At what share of Zn replaced by Cd does MgZn5O6 (P31m) arrive at a band gap of 0.268 eV, give or take 0.050 eV? The search below answers this with PBEsol calculations in VASP. Runs are available at 0, 20, 60, 80 and 100 % and at no other settings.

The search begins at 0 %, where the result is 1.093 eV. The search began at the edge of the range, where the result turned out too high. That narrowed the options to settings on one side only, and the following run, with 20 %, gives 0.740 eV.

A linear estimate from the last two runs points to roughly 47 %, so the next run uses the nearest available setting, 60 %, and yields 0.437 eV. Fitting a straight line to the last two points puts the target near 82 %. At 80 %, the nearest setting available, the result is 0.291 eV. With 0.291 eV at 80 %, the target is met, and the search ends after four runs.